This search targets a lattice parameter a of 2.718 Å (within 0.002 Å) for Ru (hcp), varying the pressure. All runs use MACE-MPA-0 in MACE 0.3.16. Runs can be performed at 0, 4, 8, 12 and 16 GPa, but not at any intermediate setting.

The first calculation, at 0 GPa, yields 2.729 Å. Given that pressure usually shortens the lattice parameters, we step from a result that is too high to 8 GPa. There we find 2.710 Å. By a linear estimate the target lies near 4.6 GPa. The nearest setting we can use is 4 GPa, which gives 2.719 Å. This lies within the tolerance, which completes the search.